We search 11 crystals that contain lead for one with a formation energy of -2.8523 eV/atom to within 0.0800 eV/atom, running PBE calculations in VASP one candidate at a time.

Earlier work has given us the volume per atom for all candidates, shown in the following table.

| candidate | structure | volume per atom (Å³) |
|---|---|---|
| NbSi2Ge4Pb | Pm | 22.20 |
| Cd2Pb8Te5S5 | Cm | 31.22 |
| Ge5SnPb4 | I-4m2 | 32.76 |
| HfMnPb | P-62c | 19.58 |
| HfAg4SnPb2Se8 | C2 | 31.09 |
| Ca2SnPbO6 | Pmm2 | 15.74 |
| CaHfTiPbO6 | I-4 | 12.79 |
| Ta3Nb3Pb2 | R32 | 19.39 |
| CoPdPbBi | Amm2 | 20.55 |
| ErCr6Pb6 | Cmmm | 21.40 |
| LaPb2BiO6 | P4/mmm | 17.56 |

For crystals that contain lead, earlier results suggest a simple guide: a larger volume per atom usually comes with a higher formation energy.

The search begins with HfAg4SnPb2Se8, which gives -0.4218 eV/atom. We need to come down, so we try a smaller volume per atom: LaPb2BiO6 at 17.56 Å³, which gives -1.3371 eV/atom. Since the result is above the target, we pick a crystal with a smaller volume per atom, namely CaHfTiPbO6 (12.79 Å³). It gives -2.8358 eV/atom. That matches the target of -2.8523 eV/atom, so this is the crystal we were looking for, found after three runs.